The in-plane stress of AlInO3 (P6_3/mmc) depends on the biaxial strain in the (0001) plane. Runs with PET-OMAD-S in UPET are used to find where it comes to -3.79 GPa, within 0.60 GPa. Runs can only be done at -1.5, -0.75, +0.75 and +1.5 %. Nothing in between is available.

At +0.75 %, the first calculation yields 2.44 GPa. We know that more stretching needs more tensile stress. With the value so far too high, the next setting to try is -0.75 %. It gives -2.67 GPa. Right direction, but too short a step. The run at -1.5 %, further on, yields -5.47 GPa. Between the neighbouring settings -1.5 % and -0.75 % the result passes -3.79 GPa, yet neither lands within the tolerance. -0.75 % is nearer, at -2.67 GPa. By straight-line interpolation, the target would be reached at about -1.05 %.